## Which pressure brings Sb4Te3Se3 (C2/m) to the wanted lattice parameter a

The question was at which pressure the lattice parameter a of Sb4Te3Se3 (C2/m) reaches 19.031 Å, within 0.040 Å. I answered it with PBE+D3(BJ) calculations in the unnamed plane-wave code. For the setting itself, the options are limited to 0, 1.5, 3 and 6 GPa.

Starting at 0 GPa, the calculation gave 19.882 Å. With the current value too high, and given that pressure usually shortens the lattice parameters, the sensible next step was 3 GPa. It produced 19.309 Å. Still short of the target after a step the right way, I tried 6 GPa, which gave 19.034 Å. Since that falls inside the tolerance, no further runs were needed. In total it took three runs.